We looked for a crystal among 10 crystals that contain hydrogen whose minimum direct gap is 3.35 eV, within 0.10 eV, calculating one candidate at a time using r2SCAN in the unnamed plane-wave code. The table below gives the mean atomic mass of each candidate, which is known beforehand.

```json
[
  {"candidate": "BaCaH4", "structure": "Pmn2_1", "mean atomic mass (u)": 30.24},
  {"candidate": "NaLi3H8N4", "structure": "C2", "mean atomic mass (u)": 6.74},
  {"candidate": "Ba3SrH6Se12N2", "structure": "P-6", "mean atomic mass (u)": 61.72},
  {"candidate": "CaPbH4", "structure": "Pmn2_1", "mean atomic mass (u)": 41.88},
  {"candidate": "RbH", "structure": "rock salt", "mean atomic mass (u)": 43.24},
  {"candidate": "KCaLuH6", "structure": "P-6m2", "mean atomic mass (u)": 28.91},
  {"candidate": "Ba8Sb4H2O", "structure": "I4/mmm", "mean atomic mass (u)": 106.91},
  {"candidate": "ScHO2", "structure": "Pnma", "mean atomic mass (u)": 19.49},
  {"candidate": "K2HN", "structure": "R3m", "mean atomic mass (u)": 23.30},
  {"candidate": "Li2HCl", "structure": "R-3m", "mean atomic mass (u)": 12.58}
]
```

Within crystals that contain hydrogen, the mean atomic mass and the minimum direct gap have mostly moved in opposite directions in earlier results: a higher mean atomic mass, a smaller minimum direct gap. That helps decide where to look. A first calculation for Ba8Sb4H2O yields a minimum direct gap of 0.96 eV. The value falls short, which points to a crystal with a lower mean atomic mass. Next is Ba3SrH6Se12N2 (61.72 u), giving 0.50 eV. Here Ba3SrH6Se12N2 moved the result away from the target, against expectation from the rule of thumb. The mean atomic mass alone does not settle it, and we go on. Since the value is too low, the next candidate should have a lower mean atomic mass. That is NaLi3H8N4, at 6.74 u, and it yields 3.28 eV. That matches the target of 3.35 eV, and the search ends with this crystal.